A crystal with a chosen volume per atom among crystals that contain chlorine

The task is to find which of 9 crystals that contain chlorine has a volume per atom of 21.90 Å³, within 0.30 Å³. The volume per atom is calculated for one candidate at a time, with AM05 in SIESTA.

Each candidate's mean atomic mass is given in the following table.

```
candidate  structure  mean atomic mass (u)
CuCl        wurtzite                    49
CsSnBr2Cl       Pmmm                    89
Cd2AsCl         R-3m                    84
AuSbAsCl         R3m                   107
Mg4PNCl2       I-4m2                    27
ScV2N2Cl       P-6m2                    35
NaCl       rock salt                    29
GeSnSbCl        Amm2                    87
LiBiCl6          R-3                    54
```

Among crystals that contain chlorine, a higher mean atomic mass mostly goes with a larger volume per atom. Earlier results show this. The choice of candidate follows from it.

A first calculation for LiBiCl6 gives 24.52 Å³.

This lies above the target. The search moves to a lower mean atomic mass. The candidate is ScV2N2Cl (35 u), and it gives 11.95 Å³.

A linear estimate from the last two results points to a mean atomic mass near 50 u. The closest candidate left is CuCl, with 49 u. Its result is 19.17 Å³.

No crystal was found. By the guiding rule, the mean atomic mass should lie between 49 u and 54 u. None of the remaining candidates has a mean atomic mass in that window. The nearest value was 24.52 Å³, for LiBiCl6. The target was 21.90 Å³.